Finding a wanted band gap among crystals of space group I-42d

This search asks which of 13 crystals of space group I-42d has a band gap of 3.2 eV to within 0.1 eV. Candidates are calculated one by one with PBEsol, using VASP. The structures used here come from an earlier relaxation with PBE.

Below, each candidate is shown with its mean atomic mass, which is known beforehand.

| candidate | mean atomic mass (u) |
|---|---|
| Ga2BiSb | 117.55 |
| LiBS2 | 20.47 |
| AlAgSe2 | 73.20 |
| AlCuS2 | 38.66 |
| SnSe2 | 92.22 |
| ZnSnAs2 | 83.48 |
| SiSe2 | 62.01 |
| HfSe2 | 112.14 |
| SiS2 | 30.74 |
| ZrSe2 | 83.06 |
| InAgSe2 | 95.16 |
| AgBS2 | 45.70 |
| SnS2 | 60.94 |

Among crystals of space group I-42d, a higher mean atomic mass has in earlier results mostly gone with a smaller band gap, and we use this to pick the next candidate. Our first choice is AlAgSe2, with a result of 1.0 eV. That falls short. A crystal with a lower mean atomic mass is next, namely SiS2 at 30.74 u, giving 3.2 eV. This crystal meets the target of 3.2 eV, so the search stops after two runs.